The question addressed here is which of 10 crystals that contain arsenic reaches a density of 11.048 g/cm³, allowing a deviation of 0.100 g/cm³. Candidates were calculated singly with LDA in GPAW.

The table below lists the mean atomic mass of each candidate, which is already known.

| candidate | mean atomic mass (u) |
|---|---|
| MgNiAs (half-Heusler) | 52.64 |
| Al2InAsP2 (P3m1) | 50.94 |
| Al3Ga3AsP5 (P3m1) | 43.33 |
| Al2InAsP2 (Imm2) | 50.94 |
| Al5GaAs2N4 (P31m) | 34.21 |
| AlGa2InAs4 (P3m1) | 72.62 |
| GaAs (rock salt) | 72.32 |
| Al2GaAs2P (I-4m2) | 50.75 |
| ZrAs (R3m) | 83.07 |
| HfRhAs (half-Heusler) | 118.77 |

Within crystals that contain arsenic, the mean atomic mass and the density have mostly risen together in earlier results, those with a higher mean atomic mass having a higher density. The next candidate is chosen accordingly.

For GaAs, the first candidate, the calculated density is 6.562 g/cm³. The next candidate is HfRhAs, selected for its higher mean atomic mass of 118.77 u, since the previous value was too low. Its result is 11.095 g/cm³. Since the value is within the tolerance, this crystal is identified as the one sought, and no further candidates need to be examined.